### Locating a target band gap within crystals of three elements

Among 11 crystals of three elements, one with a band gap of 6.2 eV, within 0.2 eV, is sought. The band gap is calculated for one candidate at a time at the HSE06 level with VASP 6.6.1. Structural relaxation was performed separately, using r2SCAN, before the properties were computed. For every candidate, the mean atomic mass is already available and is listed below.

```
candidate                  mean atomic mass (u)
CaHfO3 (P6_3/mmc)                         53.31
InNiBi (half-Heusler)                    127.50
Hg2SeS (R-3m)                            128.05
GaIn3P4 (P-43m)                           67.26
NaTaP2 (R-3m)                             66.47
TaSbO5 (Cmcm)                             54.67
CaAuSb (P6_3mc)                          119.60
NaTaO3 (R-3)                              50.39
NaBiTe2 (Fdd2)                           121.79
Ga2TeSe2 (I4_1md)                         85.00
BaAgF3 (cubic perovskite)                 60.44
```

Earlier results for crystals of three elements show that a higher mean atomic mass mostly goes with a smaller band gap, and this trend is used to guide the choice of candidates.

A value of 0.0 eV is obtained for CaAuSb, the first candidate.

As the result is too low, NaTaO3 is calculated next, its mean atomic mass of 50.39 u being lower. It yields 6.3 eV.

The search ends with NaTaO3, whose value of 6.3 eV lies within the tolerance. Two runs were performed in total.